This exercise looks for an effective electron mass of 1.21 mₑ, within 0.04 mₑ, among 9 crystals that contain indium. Candidates are run one after the other with TM in VASP. Known values of the band gap from earlier calculations are given for all candidates in the table below.

```
candidate         band gap (eV)
LiInS2 (I-42d)             2.43
LiInS2 (R-3m)              1.91
YSc2InN4 (Cmmm)            0.83
LiInO2 (R-3m)              2.41
MgZrInIr (F-43m)           0.78
In2Se2S (Cm)               0.43
ScIn2N3 (Immm)             0.86
InSiCN (P3m1)              1.58
TaNbIn2O8 (P2)             3.50
```

Earlier results for crystals that contain indium suggest a rule. Those with a larger band gap mostly show a larger effective electron mass, and this steers the choice. First we calculate YSc2InN4: the effective electron mass is 0.30 mₑ. The result falls short of the target. We pick a crystal with a larger band gap, TaNbIn2O8 at 3.50 eV, and obtain 1.20 mₑ. This crystal is the one that was looked for, and the search ends.